# Finding a crystal with a chosen formation energy among crystals that contain aluminium

This search covers 13 crystals that contain aluminium. The goal is a formation energy of -2.53 eV/atom, within 0.09 eV/atom. Candidates are calculated one at a time with MACE-MPA-0 in MACE. Earlier calculations give the volume per atom of every candidate. These values are listed below.

<table>
<tr><th>candidate</th><th>structure</th><th>volume per atom (Å³)</th></tr>
<tr><td>Al2GaP2N</td><td>I-4m2</td><td>16.6</td></tr>
<tr><td>Al2NiCu</td><td>P4mm</td><td>13.0</td></tr>
<tr><td>TiAl2Ru3</td><td>P4/mmm</td><td>13.9</td></tr>
<tr><td>AlGa3Bi3P</td><td>Pmm2</td><td>29.4</td></tr>
<tr><td>YAl2N3</td><td>P-3m1</td><td>10.5</td></tr>
<tr><td>ScAlGaBiO6</td><td>R3</td><td>11.3</td></tr>
<tr><td>Al2In2AsP3</td><td>Pmm2</td><td>24.1</td></tr>
<tr><td>AlGa5N6</td><td>Cm</td><td>11.5</td></tr>
<tr><td>GaAlP2</td><td>Ima2</td><td>20.8</td></tr>
<tr><td>AlIn2As3</td><td>Pm</td><td>27.4</td></tr>
<tr><td>GaAlN2</td><td>P-4m2</td><td>11.2</td></tr>
<tr><td>NbAlPb2O6</td><td>Pmm2</td><td>13.0</td></tr>
<tr><td>LaTiAlPbO6</td><td>P4/nmm</td><td>11.9</td></tr>
</table>

Among crystals that contain aluminium, a larger volume per atom mostly goes with a higher formation energy. This is known from earlier results. It guides the choice of candidates.

AlIn2As3 is calculated first. Its formation energy is -0.31 eV/atom. The result is above the target. The next candidate should have a smaller volume per atom. We take ScAlGaBiO6, whose volume per atom is 11.3 Å³. It gives -2.47 eV/atom. The result is close enough to the target. This crystal is the answer.